### Which of the crystals of three elements has the Debye temperature we want

Out of 10 crystals of three elements, which one has a Debye temperature of 302 K, within 30 K? We calculate Debye temperature one candidate at a time with PET-OMAD-S in UPET.

The table below collects the mean nearest-neighbour distance of the candidates, as found in earlier calculations.

| candidate | structure | mean nearest-neighbour distance (Å) |
|---|---|---|
| Bi2SeO2 | I4/mmm | 2.5032 |
| TiTaMo2 | Pmmm | 2.7037 |
| BaCd2Sb2 | P-3m1 | 2.9922 |
| MgSiO3 | R-3 | 1.8182 |
| La4SeS3 | Pm-3m | 2.9297 |
| In2Pt8Sb | P4/mmm | 2.7539 |
| MgSc3B8 | P6/mmm | 2.0305 |
| Al2SbP | P3m1 | 2.4513 |
| YScN2 | I4_1/amd | 2.2693 |
| Mg7CdSi4 | P-43m | 2.7335 |

Looking at earlier results for crystals of three elements, we see that a larger mean nearest-neighbour distance usually comes with a lower Debye temperature. That tells us where to look. First up is MgSiO3: 918 K. Too high. Next is Bi2SeO2, whose mean nearest-neighbour distance is larger at 2.5032 Å, and it gives 225 K. From a straight line through the last two results, the target sits at about 2.4271 Å in mean nearest-neighbour distance. Nearest of the remaining candidates is Al2SbP (2.4513 Å), which gives 337 K. If you put the results so far next to the rule that guided the search, the window for mean nearest-neighbour distance is 2.4513 Å to 2.5032 Å. That's where the crystal we're after should be. The trouble is that none of the remaining candidates lands there. Our nearest result is for Al2SbP: 337 K.